Calculations with PBE in GPAW 26.7.0 serve to locate the share of Ge replaced by Si at which GeC (rock salt) reaches a lattice parameter a of 4.147 Å, within 0.020 Å. Runs are possible at 0, 25, 50, 75 and 100 % only, so the answer has to be one of these settings.

At 0 %, the first run yields 4.375 Å. A value above the target came from the very first run, which used an extreme setting. Only the settings on the opposite side are left, and 25 % is tried next, giving 4.306 Å. Linear estimation from the last two runs gives about 83 %. At 75 %, the closest setting available, the result is 4.155 Å. This is within the tolerance, and the search ends after three runs.

Below, the runs are collected in the order in which they were performed.

| share replaced (%) | a (Å) |
|---|---|
| 0 | 4.375 |
| 25 | 4.306 |
| 75 | 4.155 |